We determine the biaxial strain in the (0001) plane at which the maximum atomic spin moment of Mn2Co4GeSb (R-3m) reaches 3.451 μB to within 0.004 μB, using PBE calculations performed with CP2K 2026.2. The crystal structures entering these calculations had been optimized with LDA. The available runs are restricted to settings of -3, -2, -1 and 0 %.

The first run, at -2 %, gives 3.425 μB.

This value is too low, and since a single run does not indicate the direction of change, a second run is made at -1 %. It gives 3.449 μB. This value lies within the tolerance, and the search therefore ends after two runs.